# W3MoSe6S2 (P3m1): choosing the biaxial strain in the (0001) plane to reach a target minimum direct gap

For W3MoSe6S2 (P3m1), we search for the biaxial strain in the (0001) plane that brings the minimum direct gap to 0.49 eV within 0.02 eV. Each run is a PBE+D3(BJ) calculation in VASP. Only the settings -1.6, -0.8, 0, +0.8 and +1.6 % can be computed, and the search is restricted to these values.

We start at 0 % and obtain 0.67 eV.
Since the result is too high and the direction is not yet known, a second run follows at +0.8 %, giving 0.58 eV.
A straight line through the last two runs reaches the target at about +1.60 %. The nearest available setting is +1.6 %, which gives 0.49 eV.
The result lies within the tolerance, which completes the search after three runs.

All runs from this section are summarised below, listed in the order in which they were done.

| strain (%) | minimum direct gap (eV) |
|---|---|
| 0 | 0.67 |
| 0.8 | 0.58 |
| 1.6 | 0.49 |